# Screening crystals that contain aluminium for a target formation energy

The target was a formation energy of -0.539 eV/atom, within 0.050 eV/atom, and the candidates were 11 crystals that contain aluminium. I calculated them one at a time with LAK in VASP 6.6.1. I started from the volume per atom values that earlier calculations had produced for the candidates:

\begin{tabular}{lr}
\hline
candidate & volume per atom (Å³) \\
\hline
AlP (NiAs type) & 15.926 \\
LaAl2 (cubic Laves) & 22.964 \\
TiNb2AlC2 (P6\_3/mmc) & 13.473 \\
AlGaSbAs (P3m1) & 27.324 \\
AlPt (CsCl type) & 14.633 \\
Al5Ga2In3As10 (Pm) & 25.389 \\
Al3AsPN (Imm2) & 17.396 \\
AlPb2BiO6 (P4/mmm) & 13.361 \\
LaYAl2O6 (R32) & 10.754 \\
Ti4AlSiC2 (P-6m2) & 13.608 \\
Al3Ru2 (I4/mmm) & 13.824 \\
\hline
\end{tabular}

Earlier results for crystals that contain aluminium showed that those with a larger volume per atom mostly had a higher formation energy, so I used that to guide the choice.

I started with Al3AsPN, which gave -0.661 eV/atom. That was too low, so I took a crystal with a larger volume per atom next: LaAl2, with a volume per atom of 22.964 Å³. It gave -0.550 eV/atom. That matched the target of -0.539 eV/atom within the tolerance, which made this crystal the answer.